Which of 11 crystals that contain platinum has a maximum atomic spin moment of 2.9 μB, within 0.1 μB? The maximum atomic spin moment was calculated with revPBE in SIESTA 5.4.2, one candidate at a time. Be aware that the structures were not relaxed with the same method. The relaxation was done earlier with PBEsol.

Earlier calculations give the following values of density of states near the Fermi level for the candidates.

```
candidate	DOS within 0.2 eV of the Fermi level (states/eV per atom)
CoPtW6 (Pm-3)	1.03
AlCo2Pt (Pmmm)	1.18
CoCuPt2 (P2/m)	1.17
Co3Ni3Pt (R3m)	1.23
NiPt (R-3m)	1.41
CoCuPt2 (Pmmm)	0.87
MnCoPt2B2 (Cm)	0.70
Fe2PdPt (Pmmm)	0.63
MnFeNiPt (Pmmm)	1.15
Co2PdPt (Pmmm)	1.15
Mn2Fe5Pt (Amm2)	1.06
```

For crystals that contain platinum, previous calculations suggest a simple rule: where the density of states near the Fermi level is higher, the maximum atomic spin moment is mostly smaller. The next candidate is picked accordingly.

Starting with CoPtW6, the calculated maximum atomic spin moment is 1.1 μB. Since the value is too low, the next candidate should have a lower density of states near the Fermi level. That is Fe2PdPt, at 0.63 states/eV per atom, and it yields 3.0 μB. This crystal meets the target of 2.9 μB and is the one we wanted. The search took two runs.